**Tuning the ionisation energy of Al6Se5S (single layer) by biaxial strain in its plane**

The question is at which biaxial strain in its plane the ionisation energy of Al6Se5S (single layer) reaches 6.237 eV, within 0.006 eV. Calculations with LAK in VASP 6.6.1 answer it. Relaxation of the structures was done separately, with PBEsol. Runs are available only at the following settings: 0, +0.5, +1 and +2 %.

Run one is at +2 %. It gives 6.175 eV. The first setting tried was the outermost one available. The value it produced was too low. Only one direction is left open. The next run uses +0.5 % and returns 6.260 eV.

A linear estimate from the last two runs puts the target near +0.91 %. The run is made at +1 %, the closest setting. The result is 6.237 eV. The tolerance is met. The search is complete after three runs.

All runs described above appear in the following table. They are given in the order of execution.

| strain (%) | ionisation energy (eV) |
|---|---|
| 2 | 6.175 |
| 0.5 | 6.260 |
| 1 | 6.237 |